Tuning the maximum zone-centre phonon frequency without LO shift of Mg2HgTe2Se (I-4m2) through the biaxial strain in the (001) plane

Which biaxial strain in the (001) plane brings the maximum zone-centre phonon frequency without LO shift of Mg2HgTe2Se (I-4m2) to 250.65 cm⁻¹, give or take 1.00 cm⁻¹? The answer comes from PBEsol calculations in VASP. Results are available for 0, +1.2, +2.4 and +3.6 %, and nowhere in between.

At 0 %, the starting run gives 272.37 cm⁻¹. With the first run at an extreme setting and a result above the target, there is no room to go further out. The search continues with +1.2 % and obtains 263.96 cm⁻¹. A straight line through the last two runs reaches the target at about +3.1 %. The nearest available setting is +3.6 %, which gives 250.98 cm⁻¹. Since this lies within the tolerance of the target, no further runs are needed.